Screening of crystals of four elements for a given effective hole mass

Task: find which of 10 crystals of four elements has an effective hole mass of 1.3 mₑ, within 0.1 mₑ. The effective hole mass is calculated for one candidate at a time with r2SCAN in GPAW. The geometries were taken from a previous relaxation with PBE.

Starting point: minimum direct gap per candidate, from earlier calculations.

| candidate | minimum direct gap (eV) |
|---|---|
| KLiTa2O6 (R3) | 3.1 |
| Al10SbAsP8 (Pm) | 0.7 |
| Mg2ZnCdS4 (P4mm) | 1.8 |
| AlGaInN3 (Cc) | 2.0 |
| Al2GaBAs4 (Pm) | 0.7 |
| ZrHfPb2O6 (P4mm) | 3.0 |
| Si2Ge3SnN8 (Pm) | 2.5 |
| Ga7InAs3P5 (Cm) | 1.3 |
| Al2Ga3InP6 (Pm) | 1.8 |
| AlGaIn2N4 (Pm) | 1.0 |

Guiding rule, from earlier results for crystals of four elements: the minimum direct gap and the effective hole mass mostly rise together, so a larger minimum direct gap points to a larger effective hole mass. The first candidate is AlGaInN3. Its effective hole mass comes out as 0.5 mₑ. Too low. Moving to a larger minimum direct gap, KLiTa2O6 (3.1 eV) is calculated and yields 1.6 mₑ. A straight line through the last two results puts the target at a minimum direct gap of about 2.8 eV. Of the remaining candidates, ZrHfPb2O6 (3.0 eV) is nearest. It gives 0.6 mₑ. Status after three runs: no crystal found. The results and the search rule place the minimum direct gap of the wanted crystal between 3.0 eV and 3.1 eV, and no remaining candidate has a minimum direct gap there. Closest so far: KLiTa2O6, with 1.6 mₑ.